We sought the biaxial strain in the (0001) plane at which the density of AuSn (NiAs type) reaches 10.976 g/cm³, within 0.010 g/cm³. The density was calculated with CHGNet 0.3.0 in the chgnet package. Only -2, -1, 0, +1 and +2 % are available as settings for the runs.

We started at 0 %. This gives 10.914 g/cm³. The current result is too low. Because stretching a crystal usually lowers its density, the search moved to -2 %, which gave 11.016 g/cm³. A straight line through the last two runs points to about -1.2 %. The run at -1 %, the nearest setting, gives 10.973 g/cm³. The search stops here, since the result matches 10.976 g/cm³ within the tolerance.